### Finding the share of Se replaced by S that gives Cd4TeSe3 (Cm) the wanted lattice parameter c

Task: find the share of Se replaced by S at which the lattice parameter c of Cd4TeSe3 (Cm) reaches 7.556 Å, within 0.010 Å. Each trial is an r2SCAN calculation in VASP 6.6.1. Keep in mind that calculations are possible at 0, 33.3, 66.7 and 100 % only.

The first run, at 100 %, gives 7.390 Å. Since the starting setting was an extreme one and its result came out too low, the search can only move in one direction. Trying 33.3 % gives 7.558 Å.

With this, the result is within the tolerance and we stop after two runs. An interpolated setting for exactly 7.556 Å would be about 34.1 %.